**Screening crystals that contain silver for a wanted band gap**

Out of 8 crystals that contain silver, we want the one with a band gap of 0.22 eV within 0.04 eV. The band gap comes from WC calculations in Quantum ESPRESSO, done candidate by candidate. Keep in mind that the geometries were taken from an r2SCAN relaxation done beforehand.

The candidates and their known mean atomic mass are listed in the table below.

| candidate | structure | mean atomic mass (u) |
|---|---|---|
| CsRbAg2F6 | P4/mmm | 55 |
| GaInAg2O4 | P-3m1 | 58 |
| CuAgS | Cmcm | 68 |
| Cu3Ag | C2/m | 75 |
| AlGaAg2O4 | P-3m1 | 47 |
| BeAg2GeS4 | I-4 | 53 |
| Tl2CuAgTe4 | I-4 | 136 |
| CuAgHgSnSe4 | I-4 | 101 |

Earlier results tell us that for crystals that contain silver, the band gap is mostly smaller when the mean atomic mass is higher. That guides the choice here.

1. Our first calculation is for CuAgHgSnSe4: 0.00 eV.
2. To bring the value up we choose a lower mean atomic mass: Cu3Ag has 75 u and gives 0.00 eV.
3. Too low. The next candidate is GaInAg2O4, with a lower mean atomic mass of 58 u, and it gives 0.33 eV.
4. A linear estimate from the last two results points to a mean atomic mass of about 64 u. The closest remaining candidate is CuAgS, at 68 u. It gives 0.20 eV.

That is close enough to 0.22 eV, and this crystal is the one we were after.